**Finding the biaxial strain in the (010) plane that gives Si2Ge7Sn3 (Cm) a chosen density**

The aim is to find the biaxial strain in the (010) plane at which Si2Ge7Sn3 (Cm) has a density of 4.78 g/cm³, within 0.01 g/cm³. The runs were made with PET-OMat-S in UPET 0.3.1. The choice is limited to -2, -1, 0, +1 and +2 %, since these are the only settings at which runs can be made.

Starting at −1 %, the calculation gives 4.94 g/cm³. Here the value is too high, and stretching a crystal usually lowers its density. This points to 0 % as the next setting, which yields 4.87 g/cm³. A linear estimate from the last two results places the target near +1.3 %, so the next run is at +1 %, the closest setting. It gives 4.80 g/cm³. That step was in the right direction but too small, and the next run is at +2 %. It yields 4.74 g/cm³. No setting reaches the target of 4.78 g/cm³. The neighbouring settings +1 % and +2 % give results on either side of it, but neither lies within the tolerance. The closer of the two is +1 %, with 4.80 g/cm³. A straight line between the two results crosses the target at about +1.3 %.